**La2O3 (P-3m1): adjusting biaxial strain in the (0001) plane to reach a set density**

Task: find the biaxial strain in the (0001) plane at which the density of La2O3 (P-3m1) reaches 6.75 g/cm³, within 0.01 g/cm³. Calculations with PBEsol in VASP answer this. At 0, +0.75, +1.5 and +2.25 % a run is possible, and at no other setting.

The first run, at 0 %, gives 6.79 g/cm³.

The value so far is too high. Since stretching a crystal usually lowers its density, the next setting is +0.75 %. It gives 6.75 g/cm³.

Here the search ends, since the result is within the tolerance.